## Matching a wanted effective electron mass with one of the crystals that contain tin

We look for an effective electron mass of 0.528 mₑ, within 0.030 mₑ, among 14 crystals that contain tin, calculating one candidate at a time with PBE in CP2K 2026.2. The structures used here come from an earlier relaxation with r2SCAN, a different method. From earlier calculations we already know the band gap for each candidate:

```
candidate               band gap (eV)
Ge2SnN4 (P2_1/m)                 1.34
Zn4SiSnO8 (I-4)                  1.86
Y2SiSnO7 (Cm)                    3.85
Si2SnO6 (C2/c)                   3.23
Tl2SnCl6 (Fm-3m)                 2.37
BaTi2SnO6 (Amm2)                 1.77
Si6GeSnO16 (C2)                  4.16
Si22SnC (P1)                     0.52
WSnO5 (Pmn2_1)                   0.77
Ba4Sn5PbO15 (P4/mmm)             0.70
BaSr2Sn4PbO12 (I4/mmm)           1.16
Si2GeSnO8 (P3)                   3.59
Mg2GeSnO6 (Cc)                   2.22
SiGeSnO6 (Cc)                    2.78
```

For crystals that contain tin, earlier results suggest that the effective electron mass is mostly larger when the band gap is larger. We let this guide the search. Starting with Si6GeSnO16, we get an effective electron mass of 0.875 mₑ. This lies above the target. A crystal with a smaller band gap comes next, namely Tl2SnCl6 (2.37 eV), and the result is 0.499 mₑ. This is the crystal we were looking for.